# Solution: choosing the strain along [100] under uniaxial stress that gives Ta2O5 (C2/c) its wanted minimum direct gap

For Ta2O5 (C2/c), find the strain along [100] under uniaxial stress at which the minimum direct gap comes to 3.30 eV within 0.01 eV. Each run is a calculation with PBEsol in Quantum ESPRESSO. At settings other than 0, +0.75, +1.5 and +2.25 %, no runs are possible.

The first run, at 0 %, gives 3.35 eV. Result of the first run: too high, at an extreme setting. That leaves the settings on one side only. Next: +1.5 %, which gives 3.25 eV. From the last two runs, a linear estimate gives about +0.75 %. Of the settings available, +0.75 % is nearest: 3.30 eV. Here the result meets the target of 3.30 eV within the tolerance, and the search is finished.